### Locating a target effective electron mass within crystals that contain magnesium

The effective electron mass of 11 crystals that contain magnesium is computed candidate by candidate at the AM05 level in VASP 6.6.1 until a value of 0.108 mₑ within 0.020 mₑ is obtained. All calculations were carried out on structures previously relaxed with r2SCAN. Below, the candidates are given with the band gap known from earlier calculations.

```
candidate,band gap (eV)
CaMg3C8 (Immm),1.934
Mg2ZnCd5O8 (Cm),0.555
MgCd3O4 (Cmc2_1),0.521
MgTiZnSnO6 (R3),2.811
Mg4Te3S (Cm),1.910
MgPb2TeO6 (Fm-3m),2.644
MgAg2SnS4 (I-42m),0.604
Ca3MgC8 (Immm),1.809
MgCd5Te4Se2 (P3m1),0.454
Mg2Zn5CdO8 (P1),1.116
MgZnCd2O4 (Cmc2_1),0.654
```

The choice of candidates is guided by earlier results for crystals that contain magnesium, in which those with a larger band gap mostly show a larger effective electron mass. The first candidate, MgTiZnSnO6, yields an effective electron mass of 0.968 mₑ. A smaller band gap is sought next because the value is too high, and MgCd5Te4Se2, with a band gap of 0.454 eV, gives 0.076 mₑ. The target is estimated at a band gap of about 0.539 eV by a straight line through the last two points, and Mg2ZnCd5O8, with 0.555 eV, is the closest remaining choice. It gives 0.143 mₑ. The result lies above the target, and the next candidate is therefore MgCd3O4, whose band gap is smaller at 0.521 eV. A value of 0.143 mₑ is obtained. The wanted crystal could not be located among the candidates examined. It is inferred from the results and the governing rule that its band gap lies between 0.454 eV and 0.521 eV, a range in which no untried candidate is found. Across the four runs performed, the closest value, 0.076 mₑ, was computed for MgCd5Te4Se2.